The aim is to identify, among 9 crystals that contain copper, one with a bulk modulus of 48.1 GPa within 6.0 GPa. The candidates are calculated one after the other with MACE-MPA-0 in MACE 0.3.16.

The table below lists the volume per atom of the candidates, as obtained in earlier calculations.

| candidate | structure | volume per atom (Å³) |
|---|---|---|
| Al2CuIr | Heusler | 13.426 |
| CuAg3O2 | R-3m | 17.235 |
| La2InCu | P4/mmm | 27.521 |
| Zn2CuO3 | Cm | 12.241 |
| GaCuHg2Se3S | Cc | 25.558 |
| Co4Ni3Cu | P-4m2 | 11.101 |
| Ga2Cu2TeS3 | C2 | 21.300 |
| CoCuO4 | Cmmm | 9.511 |
| Al3CuAg | R3m | 15.730 |

Among crystals that contain copper, earlier results indicate that the bulk modulus is mostly lower where the volume per atom is larger. The candidates are selected with this in mind.

For the first candidate, Zn2CuO3, the calculation gives 123.2 GPa. This result is too high, so a crystal with a larger volume per atom is taken next: CuAg3O2, with a volume per atom of 17.235 Å³. It gives 64.4 GPa. A crystal with a larger volume per atom is needed because the last value is too high. The choice falls on GaCuHg2Se3S (volume per atom 25.558 Å³), which gives 48.0 GPa. The result lies within the tolerance of the target, so this is the crystal that was looked for, and the search is concluded after three runs.